To find a crystal among 8 films that contain lithium with an ionisation energy of 6.34 eV (within 0.07 eV), I calculated candidates one at a time using LAK in VASP. All calculations start from structures already relaxed with r2SCAN. Here is the band gap for each candidate, taken from earlier calculations:

```
candidate,crystal structure,film,band gap (eV)
Li2CN2(100),I4/mmm,7.3 Å,3.83
LiBO2(010),P2_1/c,10.9 Å,5.90
LiC(100),Immm,9.1 Å,3.91
LiCl(110),rock salt,3.6 Å,5.90
Li2S(11-20),P6_3/mmc,7.8 Å,3.75
Li4HN(110),I4_1/a,3.4 Å,1.27
Li2GeO3(100),Cmc2_1,9.7 Å,4.62
Li2GePbS4(100),I-42m,16.2 Å,2.34
```

Among films that contain lithium, a larger band gap mostly goes with a higher ionisation energy, at least in earlier results. That is a useful guide here.

I began with Li2GeO3(100) and got an ionisation energy of 6.56 eV. Since the result is above the target, I picked LiC(100), with a smaller band gap of 3.91 eV, and got 6.30 eV. With that, the search is over, since this crystal meets the target within tolerance.